The question was which of 12 crystals of two elements had a maximum zone-centre phonon frequency without LO shift of 253.82 cm⁻¹, within 10.00 cm⁻¹. The maximum zone-centre phonon frequency without LO shift was calculated for one candidate at a time with r2SCAN in GPAW.

Values of the mean nearest-neighbour distance for all candidates came from earlier calculations and are shown below.

```
candidate,structure,mean nearest-neighbour distance (Å)
NbS,NiAs type,2.5721
WMo,Cmme,2.7354
In2Ge,antifluorite,2.9486
SiGe5,P-3m1,2.4309
Al2Pb,antifluorite,2.9635
GaCo,CsCl type,2.4697
Mg2Pb,antifluorite,2.9559
SiGe7,P-4m2,2.4407
SrB6,Pm-3m,1.9019
Si5Ge3,Cmm2,2.3820
NaBi,P4/mmm,3.3925
WGe2,I4/mmm,2.6713
```

For crystals of two elements, a larger mean nearest-neighbour distance had mostly coincided with a lower maximum zone-centre phonon frequency without LO shift in earlier results, so candidates were selected with this in mind. For the first candidate, SiGe5, the calculation gave a maximum zone-centre phonon frequency without LO shift of 400.91 cm⁻¹. The result was too high. A candidate with a larger mean nearest-neighbour distance was therefore chosen, WGe2 at 2.6713 Å, and it gave 273.94 cm⁻¹. A linear estimate from the last two results put the target near a mean nearest-neighbour distance of 2.7094 Å. The closest remaining candidate was WMo (2.7354 Å), which gave 254.94 cm⁻¹. This was the crystal that had been sought, and the search ended there.